Question: at which biaxial strain in the (001) plane does the mean nearest-neighbour distance of YH3 (Fm-3m) reach 2.2122 Å, within 0.0006 Å? Answered by calculations with PBEsol in GPAW. The calculations can be done at -2.4, -1.2, 0, +1.2 and +2.4 % and at no other settings.

First run at 0 %: 2.2031 Å. The value is too low. Stretching a crystal usually moves its atoms apart, so the search moves to +1.2 %, which gives 2.2053 Å.

The step was in the right direction but fell short. At +2.4 % the result is 2.2126 Å. That meets the target 2.2122 Å within tolerance. Search stopped after three runs. Exactly 2.2122 Å would lie at about +2.33 %, interpolated from the runs.